### Finding the strain along [001] under uniaxial stress that gives BaZr2PbO6 (Pmm2) a chosen volume per atom

We want to find the strain along [001] under uniaxial stress at which BaZr2PbO6 (Pmm2) has a volume per atom of 14.240 Å³, with a tolerance of 0.020 Å³. To do this, we run LDA calculations in VASP at several settings. Runs were not possible at arbitrary settings. We could use -1.5, 0, +1.5 and +3 % and no others.

Our first calculation is at 0 %. The result is 14.290 Å³. The result so far is too high. Since stretching a crystal usually gives it more volume, the next setting should lie on the side that corrects this, so we ran -1.5 %, which gave 14.188 Å³. We were not able to reach the target within the tolerance. It lies between the results for -1.5 % and 0 %, two neighbouring settings, and no setting exists between them. The best we can report is 0 %, with 14.290 Å³. A linear estimate places the target of 14.240 Å³ at about -0.7 %.